We calculate the minimum direct gap of Al4Ga3As5P2 (Cm) with r2SCAN+rVV10 in VASP at several values of the biaxial strain in the (010) plane until it equals 1.526 eV within 0.030 eV. Structures: relaxed with PBEsol before these calculations. The search is restricted to the settings -3, -2, -1 and 0 %.

At 0 %: 2.056 eV. Since the first run, at an end setting, already gave a value that is too high, only one side is left. Next: -1 %, giving 1.938 eV.

Right direction, not far enough, so -3 % is next: 1.543 eV. This is within the tolerance of the target, so the search ends.